For GeBi2Te2Se2 (single layer), at which strain along the line at right angles to a shortest lattice vector under uniaxial stress does the mean nearest-neighbour distance come to 2.9395 Å within 0.0008 Å? This is settled by PBE calculations in GPAW 26.7.0. Runs can only be done at -2, -1, 0, +1 and +2 %. Nothing in between is available.

The first run, at 0 %, gives 2.9470 Å.

−2 % was chosen next because stretching a crystal usually moves its atoms apart and the last value was too high. It comes out at 2.9320 Å.

The last two runs, joined by a straight line, point to roughly −1.0 %. Running at −1 %, the nearest available, gives 2.9397 Å.

Inside the tolerance, so no further runs are needed. Three runs in all.